We searched 11 crystals of space group Pmm2 that contain sulfur for a formation energy of -1.06 eV/atom within 0.02 eV/atom, calculating one candidate at a time with PBE+D3(BJ) in GPAW 26.7.0.

From earlier calculations, the candidates have the following volumes per atom:

```
candidate,volume per atom (Å³)
NbMoSn2S8,20.349
NbWTeS3,19.604
W3MoS8,17.368
TiNbReWS8,17.587
NbWSeS3,18.625
Ti2WMoS8,17.672
HfVW2S8,18.072
NbReSn2S8,20.208
NbSnSe2S2,21.938
Mo3SnSe4S4,19.887
NbReWMoS8,17.181
```

The choice is guided by earlier results for crystals of space group Pmm2 that contain sulfur: where the volume per atom is larger, the formation energy is mostly higher.

First up is HfVW2S8: -1.02 eV/atom. Too high. Next is Ti2WMoS8, with the smaller volume per atom of 17.672 Å³, giving -1.07 eV/atom. The target, -1.06 eV/atom, is met within tolerance, so the search ends with this crystal after two runs.